Zr3HfO8 (R-3m), minimum direct gap. Want 3.742 eV, within 0.007 eV. Will scan pressure. PBE calculations in VASP 6.6.1. Settings are limited to 0, 2.5, 5 and 7.5 GPa. Other values cannot be run.

Run 1, at 2.5 GPa, gives 3.729 eV. Too low. Probe at 7.5 GPa to find the direction. It gives 3.796 eV. The target sits between 2.5 GPa and 7.5 GPa. So 5 GPa next. Value: 3.764 eV. The search ends here. The results for 2.5 GPa and 5 GPa bracket 3.742 eV, but both miss the tolerance. 2.5 GPa comes closest with 3.729 eV. A line through the two results hits 3.742 eV near 3.4 GPa.